### MgAl2H8 (single layer): setting the band gap by way of the biaxial strain in its plane

The question here is at which biaxial strain in its plane the band gap of MgAl2H8 (single layer) reaches 4.411 eV, within 0.008 eV, and we answer it with PBEsol calculations in CP2K. We're limited here, because the only settings available for a run are 0, +0.5, +1 and +1.5 %.

Our opening run at 0 % yields 4.464 eV. The first run lay at the limit of the available settings, and its value is too high. Of the settings left, +1 % is taken next. The result is 4.360 eV.

A straight line through the last two runs reaches the target at about +0.51 %. The nearest setting we can use is +0.5 %, and it gives 4.412 eV. So we have hit the target of 4.411 eV within the tolerance, and it took three runs in total.